### A search of crystals that contain zinc for a specified formation energy

The task was to identify which of 12 crystals that contain zinc has a formation energy of -1.48 eV/atom within 0.07 eV/atom. The formation energy was computed successively for individual candidates with PBEsol in GPAW.

The known values of the mean atomic mass for the candidates are given in the following table.

```
candidate,structure,mean atomic mass (u)
SrHfZn6Ge3,P-6,79.7
Zn2Cd2TeSe2S,P31m,84.1
ZnNiW6,Pm-3,153.4
Mg2ZnAs2,P3m1,52.8
Mg3Zn5SeS7,P3m1,44.0
Na2ZnSnO4,C2/m,36.8
ZnAl,WC type,46.2
MgZnGe2O4,Pm,37.4
Mg2ZnSnO4,P4/mmm,37.1
Li4ZnAg2Ge,R3m,47.7
TiZnCo6C2,P4/mmm,49.1
Mg2Zn2TeSe3,Pm,68.0
```

The choice of candidates was guided by earlier results for crystals that contain zinc, in which a higher mean atomic mass mostly goes with a higher formation energy.

For Mg3Zn5SeS7, the first candidate, the calculation yields -1.02 eV/atom. As the result exceeds the target, we turned to a crystal with a lower mean atomic mass, namely Mg2ZnSnO4 (37.1 u), which yields -1.71 eV/atom. With the value below the target, the search moved to MgZnGe2O4, a crystal with a higher mean atomic mass (37.4 u), which gives -1.46 eV/atom. This crystal thus satisfies the target of -1.48 eV/atom within the tolerance and is the one sought.